There are 9 crystals of space group Pnma that contain sulfur to choose from. We want one with a minimum direct gap of 0.899 eV, give or take 0.100 eV. Each candidate is calculated in turn with PBE in Quantum ESPRESSO. For each candidate, the formation energy comes from earlier calculations. They are listed here.

\begin{tabular}{lr}
\hline
candidate & formation energy (eV/atom) \\
\hline
Sc2PbS4 & -1.538 \\
CuSbS2 & -0.249 \\
TaTlS3 & -0.809 \\
BaZrS3 & -1.857 \\
ZrSO5 & -2.233 \\
TiSO5 & -2.042 \\
ZrPbS3 & -1.160 \\
PbSnS3 & -0.442 \\
HfSO5 & -2.241 \\
\hline
\end{tabular}

For crystals of space group Pnma that contain sulfur, earlier results point one way. When the formation energy is higher, the minimum direct gap is mostly smaller. That helps decide which candidate to try.

1. The search begins with ZrPbS3. The calculation gives 1.355 eV.
2. That is too high. So the next crystal should have a higher formation energy. We pick PbSnS3, with -0.442 eV/atom. It gives 1.113 eV.
3. The result is above the target. We turn to a crystal with a higher formation energy: CuSbS2, at -0.249 eV/atom. Its result is 0.836 eV.

That is close enough to 0.899 eV. The search among the crystals ends here.